At what shear strain between [010] and [100] does the maximum zone-centre phonon frequency without LO shift of GeO2 (Pbcn) come to 825 cm⁻¹, within 1 cm⁻¹? This is settled by calculations with r2SCAN in the unnamed code. Calculations are available only at 0, +1.5, +3 and +4.5 %.

The search starts at 0 %, which gives 821 cm⁻¹. The first run, at the extreme end of the available settings, gives a value below the target, so only the settings on one side remain. The next is +3 %, which gives 825 cm⁻¹. This is close enough to the target, and two runs suffice.